Runs with PBE in Quantum ESPRESSO are used to find the biaxial strain in its plane that brings the band gap of PtS2 (single layer) to 1.72 eV, within 0.01 eV. The choice is limited to 0, +1, +2 and +4 %, since runs are possible only there.

The first result, at 0 %, is 1.76 eV.
At the first setting, which lies at one end of those available, the value is too high. It follows that the next candidate is +1 %. This run gives 1.72 eV.
That lies close enough to the target of 1.72 eV, and the search stops here.